# Screening crystals of space group I-4 for a target band gap

Here we search 9 crystals of space group I-4 for a band gap of 2.50 eV, allowing 0.20 eV either way. Every calculation is an r2SCAN+rVV10 run in VASP, made for one candidate before moving on. Before these calculations were made, each structure was relaxed using PBEsol.

We start from the following table, which gives the known mean atomic mass of each candidate.

```
candidate,mean atomic mass (u)
Ga2CdTe4,108.89
HfSnSe4,102.18
HfSnS4,70.91
ZrSnS4,56.36
Hf2SiGeO8,48.81
LiGeBO4,22.05
YV2InO8,36.13
ZrSnTe4,120.06
HfSnTe4,134.60
```

Earlier results for crystals of space group I-4 show that those with a higher mean atomic mass mostly have a smaller band gap. We use this to guide the choice.

We begin with LiGeBO4, and its band gap is found to be 5.32 eV.

Too high, so a higher mean atomic mass is wanted. We take HfSnS4 (70.91 u), which yields 1.86 eV.

A straight line through the last two results puts the target at a mean atomic mass of about 61.87 u. Of the candidates left, ZrSnS4 (56.36 u) comes nearest, and it gives 1.75 eV.

This result for ZrSnS4 runs against the rule of thumb, showing that other things besides the mean atomic mass matter. The search continues. Since the value is too low, we choose YV2InO8, with a lower mean atomic mass of 36.13 u, and obtain 2.42 eV.

This is the crystal we were looking for, so the search ends here.